## Biaxial strain in the (001) plane needed to reach a target density in MoSiC2 (P-4m2)

Using PBE in GPAW, we determine at which biaxial strain in the (001) plane the density of MoSiC2 (P-4m2) comes to 5.126 g/cm³, within 0.008 g/cm³. The runs were limited to 0, +1, +2 and +3 %, and any answer has to be chosen from among these settings.

At +3 %, the starting point, the result is 5.022 g/cm³.

The value so far is too low. Since stretching a crystal usually lowers its density, the next setting to try is +2 %, which gives 5.072 g/cm³.

From the last two runs, a linear estimate places the target at roughly +0.9 %. The next run is at +1 %, the closest available setting, and yields 5.124 g/cm³.

This meets the target within the tolerance, and the search stops after three runs.